Which strain along [0001] under uniaxial stress gives NiCu2Ag (R3m) the volume per atom we want?

For NiCu2Ag (R3m), which strain along [0001] under uniaxial stress gives a volume per atom of 13.235 Å³, within 0.010 Å³? I find out by running MACE-MPA-0 calculations in MACE 0.3.16. I can only run the calculations at -2, -1, 0, +1 and +2 %, so the answer must be picked from these settings.

I start at 0 % and get 13.366 Å³.

With the value too high, I look at what we know: stretching a crystal usually gives it more volume. This points me to -2 %, and that run gives 13.239 Å³.

This meets the target of 13.235 Å³ within the tolerance, and the search stops.